# Finding the shear strain between [010] and [001] that gives GaIn6As6P (Imm2) the mean nearest-neighbour distance we want

We now use SevenNet and SevenNet-0+D3(BJ) to find out at what shear strain between [010] and [001] the mean nearest-neighbour distance of GaIn6As6P (Imm2) comes to 2.5846 Å, allowing a tolerance of 0.0004 Å. Runs are possible at 0, +1.2, +2.4 and +3.6 %, and at no other settings in between or beyond these.

A first run at +2.4 % returns 2.5814 Å.

This is below the target. To see which way to move, we need a second run, so we try +3.6 % and get 2.5784 Å.

A straight line through the last two runs reaches the target at about +1.1 %. The nearest setting available is +1.2 %, which gives 2.5844 Å.

At +1.2 % the result is 2.5844 Å, which meets the target of 2.5846 Å. It took three runs.